We have been determining, by calculation with PBEsol in VASP, which strain along [001] under uniaxial stress gives KLaSn2O6 (P4/mmm) a mean nearest-neighbour distance of 2.1683 Å to within 0.0020 Å. The set of settings we were able to run comprises -3, -1.5, 0, +1.5 and +3 % and nothing else.

At +3 %, the first calculation returned 2.1981 Å. The value obtained so far was too high, and since stretching a crystal usually moves its atoms apart, the search moved to +1.5 %, which gave 2.1940 Å. Because the last step was too short, we took the next one further in the same direction, to −1.5 %, and obtained 2.1762 Å. From a linear estimate based on the last two runs we expected the target at about −2.8 %, so we ran at −3 %, the closest setting available, and obtained 2.1675 Å. The result matches the target of 2.1683 Å within the tolerance, and with four runs made the search was finished.

All of the runs described above appear in the next table, listed in the sequence in which they were made.

| strain (%) | mean nearest-neighbour distance (Å) |
|---|---|
| 3 | 2.1981 |
| 1.5 | 2.1940 |
| −1.5 | 2.1762 |
| −3 | 2.1675 |